### Target strain normal to the plane of SiGeO4 (I4_1md): scan over biaxial strain in the (001) plane

The task was to find the biaxial strain in the (001) plane at which the strain normal to the plane of SiGeO4 (I4_1md) reached 2.549 %, within 0.200 %. This was answered with calculations using rigid-ion Morse in LAMMPS 22 Jul 2025. Only the settings -3, -1.5, +1.5 and +3 % were accessible to the calculations.

Starting at -1.5 %, the calculation returned 1.144 %. The result was too low, and it is known that a crystal that is stretched in a plane usually gets thinner across it. The search therefore moved to -3 %, which gave 2.480 %. The value fell within the tolerance around the target of 2.549 %, which ended the search.